# Which pressure gives MgZn2Ag (Heusler) the required maximum zone-centre phonon frequency without LO shift

PBEsol calculations in VASP locate the pressure that gives MgZn2Ag (Heusler) a maximum zone-centre phonon frequency without LO shift of 281.1 cm⁻¹, within 2.0 cm⁻¹. The setup permits calculations at 0, 4, 8 and 12 GPa and at no other settings.

We start at 4 GPa and obtain 264.9 cm⁻¹. That is too low, and one run does not show which way to go, so the second run uses 12 GPa. It gives 296.5 cm⁻¹. A linear estimate from the last two results points to roughly 8.1 GPa, so the next run goes to 8 GPa, the closest available setting, and returns 281.4 cm⁻¹. The result lies within the tolerance, which ends the search after three runs.

The following table collects all runs from this study in the order they were carried out.

| pressure (GPa) | max. phonon at Γ, no LO shift (cm⁻¹) |
|---|---|
| 4 | 264.9 |
| 12 | 296.5 |
| 8 | 281.4 |